**A wanted maximum zone-centre phonon frequency without LO shift and where to find it among crystals of space group P-3c1**

The question is which of 8 crystals of space group P-3c1 has a maximum zone-centre phonon frequency without LO shift of 1142 cm⁻¹ within 30 cm⁻¹. To answer it, we calculate the maximum zone-centre phonon frequency without LO shift with MACE-MPA-0 in MACE, taking the candidates one by one. Earlier calculations provide the volume per atom for each of the candidates, and we collect these values in the table that follows.

| candidate | volume per atom (Å³) |
|---|---|
| BaSc2Si2O8 | 17.13 |
| Mg4Ta2S9 | 20.35 |
| CaSc2Si2O8 | 14.95 |
| Mg4Ta2Se9 | 23.73 |
| MgSc2Si2O8 | 13.38 |
| CaIn2Si2O8 | 15.32 |
| Sc2CdSi2O8 | 14.67 |
| CaGa2Si2O8 | 13.83 |

Our choice is guided by earlier results for crystals of space group P-3c1, in which a larger volume per atom mostly went along with a lower maximum zone-centre phonon frequency without LO shift.

Our first choice is BaSc2Si2O8, for which we obtain 1063 cm⁻¹. To raise the result, a candidate with a smaller volume per atom is selected: CaIn2Si2O8 (15.32 Å³), giving 1052 cm⁻¹. Against the rule of thumb, the result for CaIn2Si2O8 moved away from the target, so the volume per atom alone does not settle the matter. We proceed with the next step. As the last result is too low, we pick Sc2CdSi2O8, whose volume per atom of 14.67 Å³ is smaller, and find 1043 cm⁻¹. The rule of thumb fails for Sc2CdSi2O8, whose result lies further from the target, and this reminds us that the volume per atom is not the only influence. We carry on with the search. Since the value is too low, the search turns to a smaller volume per atom, choosing CaGa2Si2O8 (13.83 Å³). It gives 1145 cm⁻¹. The result lies close enough to the target of 1142 cm⁻¹, and this crystal is therefore the one sought.